# A search of crystals of three elements for a specified effective hole mass

Using PBEsol in ABINIT 10.8.3, the effective hole mass is calculated for one candidate after another, in order to find which of 10 crystals of three elements reaches 0.256 mₑ within 0.060 mₑ. The table below lists the band gap of each candidate, as obtained in earlier calculations.

| candidate | structure | band gap (eV) |
|---|---|---|
| GaInTe5 | I-4 | 0.77 |
| YAlN2 | P3m1 | 1.76 |
| SiGeO4 | Pmn2_1 | 2.97 |
| Si3PbC4 | P-43m | 2.01 |
| LiAgCl2 | R3m | 2.22 |
| MgZnSe2 | Cm | 1.76 |
| TiCoBi | half-Heusler | 0.94 |
| SnSiO4 | P2_1/c | 2.05 |
| Ga3BP4 | P-43m | 1.12 |
| ScAlN2 | P3m1 | 3.09 |

Among crystals of three elements, a larger band gap has in earlier results mostly gone with a larger effective hole mass, and the search is guided accordingly. Starting with SiGeO4, the calculated effective hole mass is 1.274 mₑ. Since the value is too high, a candidate with a smaller band gap is chosen, namely SnSiO4 (2.05 eV). The calculation gives 1.442 mₑ. For SnSiO4, the result moved in the wrong direction, which shows that the band gap is not the sole guide. The search is continued. To lower the result, the search moves to a smaller band gap: TiCoBi, with 0.94 eV, gives 0.664 mₑ. To lower the result, the search moves to a smaller band gap: GaInTe5, with 0.77 eV, gives 0.288 mₑ. This crystal is therefore the one sought, and the search ends.